Search for the thickness of a film with (11-20) faces that gives CdCN2 (R-3m) a target electron affinity

The search concerns CdCN2 (R-3m): which thickness of a film with (11-20) faces gives an electron affinity of 2.753 eV, within 0.005 eV? It is carried out with PBEsol in the unnamed plane-wave code. Calculations are possible at 5.3, 8.8, 12.3 and 15.9 Å and at no other setting.

A first run at 8.8 Å gives 2.808 eV. This is too high. With one run, the direction is not yet known, so a second run is made at 5.3 Å, giving 2.847 eV. The step went the wrong way, so 12.3 Å, on the other side, is tried next. It gives 2.774 eV. The last change moved toward the target without reaching it. At 15.9 Å, further along, 2.756 eV is obtained. This is within the tolerance of the target, and the search ends.